Which biaxial strain in the (001) plane brings the density of TaNbGa6 (P4/mmm) to 8.98 g/cm³? We accept anything within 0.03 g/cm³. To find out, we run r2SCAN in GPAW. The catch is that runs exist for -1.5, 0, +1.5 and +3 % and for nothing in between.

At 0 %, the first run gives 9.18 g/cm³.

The value came out too high. What we know is that stretching a crystal usually lowers its density. So +1.5 % is the sensible next step. It gives 8.97 g/cm³. That is close enough to the target. The search took two runs.